At which pressure does LuYAl2O6 (R32) have a mean nearest-neighbour distance of 1.9652 Å? Tolerance 0.0009 Å. Runs use PBE in VASP. The available settings are 0, 1.5, 3 and 6 GPa. Nothing in between can be run.

Started at 0 GPa. Result: 1.9694 Å. Value too high at this point. Pressure usually brings the atoms closer together, so we try 3 GPa next. The run gives 1.9599 Å.

By a straight line through the last two points, the target lies at about 1.3 GPa. The run at 1.5 GPa, the closest setting available, gives 1.9646 Å. That is within the tolerance. We stop here.